Locating a crystal of a given effective electron mass among crystals of space group P6_3mc

The target is an effective electron mass of 0.10 mₑ, within 0.02 mₑ, among 15 crystals of space group P6_3mc. We evaluate the candidates singly with r2SCAN in VASP. Previous calculations supply the band gap for each candidate, listed here.

```
candidate  band gap (eV)
KSnAs                0.7
RbCdI3               2.3
NaTlO                1.4
In2BN3               0.7
CuTeCN               1.6
Ba3AlPO7             3.8
RbCdCl3              4.2
SiGeO4               5.1
SrSnO3               3.0
Zn3HgS4              1.7
CdHClO               3.1
Sc2BN3               2.4
RbCdBr3              3.4
CdPbSeS              1.4
CdPbSe2              1.4
```

The search draws on earlier results for crystals of space group P6_3mc, in which the effective electron mass is mostly larger where the band gap is larger.

CuTeCN comes first and gives 0.67 mₑ. Since the value lies above the target, we choose a smaller band gap and calculate KSnAs (0.7 eV), which gives 0.11 mₑ. This crystal meets 0.10 mₑ, and the search concludes.